We seek, among 9 crystals of space group P-3m1, a crystal whose maximum zone-centre phonon frequency without LO shift is 814.0 cm⁻¹, to within 8.0 cm⁻¹. Candidates are calculated one after another with r2SCAN+D4 in the unnamed plane-wave code. The following table gives the volume per atom of the candidates. The values come from earlier calculations.

<table>
<tr><th>candidate</th><th>volume per atom (Å³)</th></tr>
<tr><td>Ca2CdO3</td><td>13.4</td></tr>
<tr><td>Mg2ZnO3</td><td>9.4</td></tr>
<tr><td>MgBe2As2</td><td>15.7</td></tr>
<tr><td>In2SeS</td><td>28.3</td></tr>
<tr><td>La2O3</td><td>16.3</td></tr>
<tr><td>Sb2O3</td><td>14.0</td></tr>
<tr><td>Ca2MgO3</td><td>12.2</td></tr>
<tr><td>MgBe2N2</td><td>7.5</td></tr>
<tr><td>Ca2ZnO3</td><td>12.2</td></tr>
</table>

Among crystals of space group P-3m1, a larger volume per atom has in earlier results mostly gone together with a lower maximum zone-centre phonon frequency without LO shift. The search draws on this tendency.

1. The search starts with In2SeS. The result is 278.9 cm⁻¹.
2. The result falls short of the target. We therefore turn to MgBe2N2, whose volume per atom of 7.5 Å³ is smaller. Its value is 818.2 cm⁻¹.

With this result the target is met within the tolerance. This crystal is the answer, and the search took two runs.